## Screening of crystals that contain ruthenium for a target maximum zone-centre phonon frequency without LO shift

Using UPET 0.3.1 and PET-OMat-S, the maximum zone-centre phonon frequency without LO shift of 12 crystals that contain ruthenium is calculated one candidate at a time until a value of 235.2 cm⁻¹ within 8.0 cm⁻¹ is found. The mean atomic mass is already known for each candidate and is listed below.

| candidate | structure | mean atomic mass (u) |
|---|---|---|
| Ni3PdRu4Si4 | Pm | 67 |
| FeRuSi4 | R-3m | 45 |
| Ru3OsSb8 | C2/m | 122 |
| NiPdRuSi6 | Imm2 | 48 |
| Co3IrRu3 | P3m1 | 96 |
| NiRuSi2 | P4/mmm | 54 |
| TiNi3Ru3W | Pmm2 | 89 |
| TiRu | CsCl type | 74 |
| TiNb5Ru7W | Amm2 | 100 |
| Lu2FeRuSi2 | P-4m2 | 94 |
| Ru2PbAs2H2O10 | C2/m | 42 |
| Co4RuSi10 | I4/mmm | 41 |

Among crystals that contain ruthenium, a higher mean atomic mass has mostly gone with a lower maximum zone-centre phonon frequency without LO shift in earlier results. The choice of candidate is guided by this. A value of 245.8 cm⁻¹ is calculated for the first candidate, TiNi3Ru3W. With the result too high, Lu2FeRuSi2 is calculated next, as its mean atomic mass of 94 u is higher. The value obtained is 386.7 cm⁻¹. For Lu2FeRuSi2, the result departs from the target, against the expected tendency. This shows that more than the mean atomic mass is involved. The search proceeds. As the last value lies above the target, TiNb5Ru7W, with a higher mean atomic mass of 100 u, follows. It yields 256.0 cm⁻¹. A higher mean atomic mass is sought because the last value is too high. The candidate Ru3OsSb8 (122 u) is taken and gives 230.9 cm⁻¹. The crystal sought is thereby found, and no further candidates are examined.